The aim was to find the biaxial strain in the (0001) plane at which the phonon-limited hole mobility at 300 K in the strained plane of NaInSe2 (R-3m) reached 18.4 cm²/(V s), within 0.7 cm²/(V s). Each run was a PBEsol calculation in Quantum ESPRESSO 7.5. The mobility also draws on other calculations: HSE06 bands from VASP, and GGA electron–phonon couplings from Quantum ESPRESSO. The calculations could be set up only at the following settings: -3.6, -2.4, -1.2 and 0 %.

At -3.6 %, the first result was 28.6 cm²/(V s). Because the first run had already used an extreme setting and its value was too high, the search could only move in one direction. The next run used -2.4 %, which gave 22.2 cm²/(V s).

A straight line through the last two runs reached the target at about -1.7 %. The nearest available setting was -1.2 %, which gave 18.2 cm²/(V s). Since this lay within the tolerance, the search was complete.